For 10 crystals of space group P6_3/mmc, the aim was to find one with a density of 5.828 g/cm³, within 0.400 g/cm³. The density was obtained one candidate at a time, with PBE in the unnamed code.

The mean atomic mass is already known for every candidate and is listed below:

| candidate | mean atomic mass (u) |
|---|---|
| Ir2As | 153.12 |
| Be2Se | 32.33 |
| Ba3Hf | 147.62 |
| Si3Ge2 | 45.90 |
| VBiSe3 | 99.37 |
| WC | 97.93 |
| Pb | 207.20 |
| PdSb3 | 117.93 |
| PbSb3 | 143.12 |
| Si3Pb | 72.86 |

Among crystals of space group P6_3/mmc, earlier results indicate that the density is mostly higher where the mean atomic mass is higher. This served as a guide in the search. The first calculation was done for Si3Ge2 and gave a density of 4.518 g/cm³. Too low, so the search moved to a higher mean atomic mass, choosing Si3Pb at 72.86 u. It gave 5.742 g/cm³. This lies within the tolerance, and the search was stopped after two runs, with this crystal as the result.